At which pressure does the effective electron mass of CO2 (rutile) reach 0.721 mₑ, within 0.006 mₑ? We answer this with MVS calculations in VASP. The geometries used here come from a prior HSE06+D3 relaxation. Runs are possible only at 0, 2, 4 and 8 GPa.

A first calculation at 0 GPa yields 0.705 mₑ.

The first run was at an end of the available range, and the result came out too low. This leaves settings on one side only. The next choice is 4 GPa, which gives 0.815 mₑ.

The results at 0 GPa and 4 GPa bracket the target. We run at 2 GPa and get 0.724 mₑ.

This is within the tolerance, so the search ends.

An interpolation between runs puts the exact value of 0.721 mₑ at about 1.68 GPa.